This record asks which of 9 crystals that contain scandium has a volume per atom of 11.91 Å³, to within 0.60 Å³. The volume per atom is calculated for one candidate at a time with PBEsol in VASP.

For reference, the mean atomic mass of every candidate is given below.

| candidate | mean atomic mass (u) |
|---|---|
| YSc4N5 (I4/mmm) | 33.88 |
| Sc2Nb2Al3GaSb4 (Cm) | 76.12 |
| Sc2SeO2 (I4/mmm) | 40.18 |
| Sc3AlIn2N6 (Pmm2) | 39.63 |
| Sc3InN4 (P-6m2) | 38.21 |
| ScInSiGeO7 (P1) | 33.86 |
| CsScCl4 (P4_2/nmc) | 53.28 |
| Sc2AlAs3 (P-6m2) | 56.94 |
| CsScBrCl2 (P4/mmm) | 65.73 |

Earlier results for crystals that contain scandium show that those with a higher mean atomic mass mostly have a larger volume per atom, and this guided the choice of candidates.

1. CsScBrCl2 is calculated first and gives 27.64 Å³.
2. Too high. Moving to a lower mean atomic mass, the search takes Sc3InN4, at 38.21 u, which returns 13.56 Å³.
3. Taking the last two results as points on a straight line places the target at a mean atomic mass near 34.98 u. With 33.88 u, YSc4N5 is the nearest remaining candidate. It gives 11.87 Å³.

The search ends with this crystal, whose result is within the tolerance.